## Searching crystals of two elements for a target maximum zone-centre phonon frequency without LO shift

This search targets a maximum zone-centre phonon frequency without LO shift of 187.95 cm⁻¹ (within 10.00 cm⁻¹) among 12 crystals of two elements. I calculate candidates one by one with PET-OMat-S in UPET 0.3.1. Each candidate's mean atomic mass is known in advance, as listed in the following table.

| candidate | structure | mean atomic mass (u) |
|---|---|---|
| NiPd | P-3m1 | 83 |
| Ge9Pb | Imm2 | 86 |
| CoNi2 | CdI2 type | 59 |
| Ti3Ge | Pm-3n | 54 |
| Si7Ge | R3m | 34 |
| PdSi2 | fluorite | 54 |
| NiCu2 | fluorite | 62 |
| Li3Cu | Cu3Au type | 21 |
| Si7Ge | Pm | 34 |
| Ir9Mo | P-6m2 | 183 |
| TaRh | P4/nmm | 142 |
| MgIn | P4/mmm | 70 |

Since earlier results for crystals of two elements mostly pair a higher mean atomic mass with a lower maximum zone-centre phonon frequency without LO shift, I use the mean atomic mass to pick which candidate to try.

1. I begin with Ge9Pb and find a maximum zone-centre phonon frequency without LO shift of 266.49 cm⁻¹.
2. Since the value is too high, the next candidate should have a higher mean atomic mass. I take TaRh (142 u), which yields 196.87 cm⁻¹.

This crystal matches the target of 187.95 cm⁻¹ within the tolerance, so it is the one I was looking for. The search took two runs.